**Finding the biaxial strain in the (110) plane that gives BaMnAu2 (P4/mmm) the wanted volume per atom**

To find out at which biaxial strain in the (110) plane the volume per atom of BaMnAu2 (P4/mmm) equals 21.79 Å³ within 0.03 Å³, a series of PBEsol runs was made in GPAW. Keep in mind that results exist only at -1, -0.5, 0, +0.5 and +1 %.

The first run, at 0 %, gives 22.03 Å³. The value so far is too high. Since stretching a crystal usually gives it more volume, the next setting to try is -0.5 %, which gives 21.90 Å³.

Drawing a straight line through the last two results puts the target near -0.92 %. The nearest setting we can use is -1 %, with a result of 21.77 Å³. This lands within the tolerance around the target of 21.79 Å³, so no further runs are needed.